In this example we wanted to know at which biaxial strain in its plane the film height of MnH2O2 (single layer) reached 4.062 Å, within 0.004 Å. We answered this with MACE-MPA-0 calculations in MACE. We could only run calculations at -1, 0, +1 and +2 %, so we limited the search to these settings.

We began with a run at 0 %, which gave 4.036 Å. The result was too low. With only one point we could not know which way to go, so a second run at +2 % followed. It gave 3.984 Å. Using a linear estimate from the last two runs, we expected the target at about -1.0 %. The run at -1 %, the nearest available setting, gave 4.064 Å. That result fell within the tolerance of the target, and we ended the search after three runs.

Here are all of the runs from this walkthrough, listed in the order they were made.

```
strain (%)  height (Å)
0                4.036
2                3.984
-1               4.064
```